Calculations with LDA in VASP 6.6.1, done for one candidate at a time, are used to find which of 8 sheets that contain hafnium has an ionisation energy of 5.65 eV, within 0.03 eV.

The table below lists the band gap of each candidate, taken from earlier calculations.

| candidate | form | band gap (eV) |
|---|---|---|
| Hf4Se3S5 | single layer | 0.587 |
| ZrHfAs2I2 | single layer | 0.813 |
| Hf3TeSeS4 | single layer | 0.509 |
| HfSe2 | 3 layers | 0.166 |
| ZrHfPtS6 | single layer | 1.241 |
| HfPt2S6 | single layer | 1.450 |
| HfO2 | single layer | 4.947 |
| HfS2 | single layer | 1.002 |

Guiding the choice is a trend seen in earlier results for sheets that contain hafnium: a larger band gap mostly goes with a higher ionisation energy.

1. First comes HfPt2S6, whose ionisation energy comes out as 6.27 eV.
2. The next candidate, Hf3TeSeS4, has a smaller band gap (0.509 eV), as the last result was too high. It gives 5.78 eV.
3. From a linear estimate through the last two results, the target lies near a band gap of 0.259 eV. The closest remaining candidate is HfSe2, at 0.166 eV, which gives 5.53 eV.

After three runs, the search ends without a match. The results and the guiding rule place the band gap of the wanted crystal between 0.166 eV and 0.509 eV, but no candidate not yet tried lies in that interval. Closest result: HfSe2, with 5.53 eV.